At which biaxial strain in the (001) plane does the volume per atom of TiRuW2O8 (Pm) reach 11.145 Å³, within 0.007 Å³? You answer this with PBE calculations in the unnamed plane-wave code. Only the settings 0, +0.5, +1 and +1.5 % are available for runs.

A first calculation at 0 % gives 11.101 Å³.

So far the result is too low. We know that stretching a crystal usually gives it more volume. This tells us which side to search, and the next run uses +0.5 %, which gives 11.149 Å³.

The value is within the tolerance, and the search ends after two runs.

The interpolated setting for exactly 11.145 Å³ is about +0.458 %.